The aim is to find the strain along [0001] under uniaxial stress at which NbN (NiAs type) has a volume per atom of 11.03 Å³ (tolerance 0.01 Å³). Calculations were run with PBE in CP2K. The available settings are limited to 0, +1, +2 and +3 %.

At 0 %, the starting point, the result is 10.85 Å³. The value so far is too low. Since stretching a crystal usually gives it more volume, the next run used +1 %, which gave 10.91 Å³. The last two runs, joined by a straight line, point to about +3.0 %. Taking the nearest available setting, +3 %, gives 11.05 Å³. Since the results at +1 % and +3 % bracket the target, the next run is at +2 %, which gives 10.98 Å³. Between the neighbouring settings +2 % and +3 % the result passes through 11.03 Å³, but no available setting lands within the tolerance. The best is +3 %, which gave 11.05 Å³. By linear interpolation the target would be reached at about +2.7 %.

Below is a complete list of the runs described in this section, in chronological order.

```
strain (%)  volume per atom (Å³)
0                          10.85
1                          10.91
3                          11.05
2                          10.98
```